In this exercise, the minimum optical phonon frequency of 11 crystals of space group R3c is calculated candidate by candidate with MACE-MPA-0 in MACE, until one is found at 120.04 cm⁻¹ within 5.00 cm⁻¹. The bulk modulus of each candidate is known from earlier calculations and is listed in the following table.

| candidate | bulk modulus (GPa) |
|---|---|
| NaTaO3 | 125.8 |
| GaInS3 | 59.2 |
| AlInSe3 | 61.4 |
| MgTiO3 | 155.1 |
| ScTiO3 | 184.4 |
| NaBiO3 | 86.0 |
| InBiC3N6 | 65.8 |
| MgPbO3 | 122.3 |
| GaInO3 | 162.5 |
| LiBiO3 | 80.3 |
| HfCoO3 | 164.2 |

Since earlier results for crystals of space group R3c show that a higher bulk modulus mostly accompanies a higher minimum optical phonon frequency, we let the bulk modulus guide the choice.

For InBiC3N6, the first candidate, the minimum optical phonon frequency is found to be 50.66 cm⁻¹.

Too low a value calls for a higher bulk modulus. The next candidate is MgPbO3, at 122.3 GPa, and it yields 118.05 cm⁻¹.

This meets the requirement, and the search is complete after two runs.